**Finding a crystal with a target defect formation energy among point defects in crystals that contain nitrogen**

Among 10 point defects in crystals that contain nitrogen, we look for a defect formation energy of 6.98 eV, within 0.40 eV, by computing one candidate at a time with PET-OMat-S+D3(BJ) in UPET. The following table collects the outward shift of the neighbours of each candidate as obtained in earlier calculations.

```
candidate  crystal structure                                                                              defect  mean outward shift of neighbours (Å)
ZrNCl                   R-3m                                                        Zr vacancy, cell of 23 atoms                                   0.1
Li3N                  P6/mmm  Li vacancy (2-fold site), +1% biaxial strain in the (0001) plane, cell of 31 atoms                                   0.0
GaAlN2                  P3m1                                   Al-on-Ga antisite (site 2 of 2), cell of 32 atoms                                   0.0
Hf3N4                  Fd-3m                                          Hf vacancy (6-fold site), cell of 27 atoms                                   0.2
YSc2In2N5               R-3m                                                 In-on-Sc antisite, cell of 30 atoms                                   0.1
MgGeN2                  P3m1                                 N vacancy (next to 1 Ge and 3 Mg), cell of 35 atoms                                   0.0
V3Ga3N8                   Pm                                           V vacancy (site 1 of 3), cell of 27 atoms                                   0.4
Si2GeN4                   Pm                                          Si vacancy (site 4 of 4), cell of 27 atoms                                   0.1
Y2Sc3N5               I4/mmm                                          N vacancy (next to 6 Sc), cell of 49 atoms                                   0.1
AlGa5N6                   Cm                                           N vacancy (site 6 of 6), cell of 23 atoms                                  -0.1
```

Among point defects in crystals that contain nitrogen, earlier results indicate that the outward shift of the neighbours and the defect formation energy mostly rise together, with a larger outward shift of the neighbours pointing to a higher defect formation energy. This guides the search. Our first calculation, for the Al-on-Ga antisite in GaAlN2, gives -1.89 eV. The result lies below the target, which points to the Hf vacancy in Hf3N4 with its larger outward shift of the neighbours of 0.2 Å. It yields 7.25 eV. This crystal is therefore the one we look for, and the search ends.